Task: find the shear strain between [010] and [001] at which the band gap of Si3Ge3N8 (C2) reaches 2.97 eV, within 0.01 eV. Calculations use LDA in Quantum ESPRESSO 7.5. The calculations cover 0, +1.5, +3 and +4.5 %. No other settings are available.

The first run is at +3 %. It gives 3.06 eV. Too high. The direction is not yet known. A probe at +4.5 % gives 2.97 eV. The target was 2.97 eV. This result is within the tolerance, so the search stops.